## Zn2CdS3 (P3m1): setting the transverse strain by strain along [11-20] under uniaxial stress

At which strain along [11-20] under uniaxial stress does the transverse strain of Zn2CdS3 (P3m1) reach 0.462 %, within 0.090 %? We answer this with PBE calculations in Quantum ESPRESSO 7.5. Runs are only possible at the settings -3, -1.5, +1.5 and +3 %.

We start at +1.5 % and obtain -0.456 %. The current result is too low, and a crystal that is stretched in one direction usually shrinks across it. The search therefore moves to -3 % and obtains 0.881 %.

A linear estimate from the last two points puts the target near -1.6 %. We run at -1.5 %, the closest setting, and get 0.429 %. This matches the target of 0.462 % within tolerance. The search stops after three runs.